### A target volume per atom among crystals of space group R3 that contain sulfur

Here the target is a volume per atom of 21.245 Å³, within 0.200 Å³. There are 9 crystals of space group R3 that contain sulfur to choose from. We work through them one at a time with r2SCAN+D3(BJ) in VASP 6.6.1. For each candidate we already have the mean atomic mass:

```
candidate	mean atomic mass (u)
TiSn2Se3S3	68.71
VS6N2	30.15
VSb2S6	54.09
Ag6AsPS6	67.53
SnBiPS6	61.22
Hf3Se5S	106.93
Hf3SeS5	86.08
Sn3Se4S2	81.79
VP2S6	33.92
```

We use a rule from earlier results for crystals of space group R3 that contain sulfur. A higher mean atomic mass usually comes with a larger volume per atom. This guides the choice. Our first choice is Sn3Se4S2. The calculation gives 25.204 Å³. That is too high. So we pick a crystal with a lower mean atomic mass: VP2S6, whose mean atomic mass is 33.92 u. It gives 20.846 Å³. This is below the target. Next comes VSb2S6, whose mean atomic mass is higher: 54.09 u. It gives 22.525 Å³. No match, then. The mean atomic mass of the wanted crystal ought to lie between 33.92 u and 54.09 u. That follows from the results and from the rule that guided the search. Yet none of the remaining candidates has a mean atomic mass in that range. The best result was for VP2S6: 20.846 Å³.